Searching crystals that contain zirconium for a crystal with the wanted effective hole mass

Among 12 crystals that contain zirconium, I look for one with an effective hole mass of 0.838 mₑ, within 0.010 mₑ, calculating one candidate at a time with PBE+D3(BJ) in the unnamed plane-wave code. From earlier calculations, the candidates have the following values of band gap.

```
candidate   structure  band gap (eV)
ZrHf2Se2S4         Cm          0.540
ZrHf2Se2S4       C2/m          0.530
ZrSn3S8         P-3m1          0.512
Zr2HfSe2S4         Cm          0.471
ZrSn2SeS5        P3m1          0.570
ZrHf2S6          C2/m          0.759
ZrHf2PtS8         P-1          0.499
ZrHf2Se4S2         Cm          0.343
ZrHfSe2S2        P3m1          0.454
ZrPtS4            P-1          0.922
Zr4Se3S5           Pm          0.387
ZrPtS4           C2/m          0.752
```

The choice follows a trend from earlier results for crystals that contain zirconium: a larger band gap mostly comes with a larger effective hole mass.

I start with ZrHf2Se2S4 (C2/m), which gives 0.510 mₑ.

That is too low, so I take a crystal with a larger band gap next: ZrPtS4 (P-1), whose band gap is 0.922 eV. It gives 0.843 mₑ.

This lies within the tolerance, so the search ends with this crystal after two runs.